Finding the biaxial strain in the (001) plane that gives Fe2Co2NiPd3 (P2/m) a chosen in-plane stress

Which biaxial strain in the (001) plane gives Fe2Co2NiPd3 (P2/m) an in-plane stress of -6.6 GPa? A result within 0.6 GPa counts as a hit. Runs are made with PBE in VASP 6.6.1. Only a fixed set of settings is available. These are -1.6, -0.8, +0.8 and +1.6 %.

We start at +0.8 %. The result is 2.8 GPa.

Our value is too high. It is known that more stretching needs more tensile stress. This points to -1.6 % as the next setting. With -1.6 %, the value is -6.5 GPa.

The value lies within the tolerance. We stop after two runs.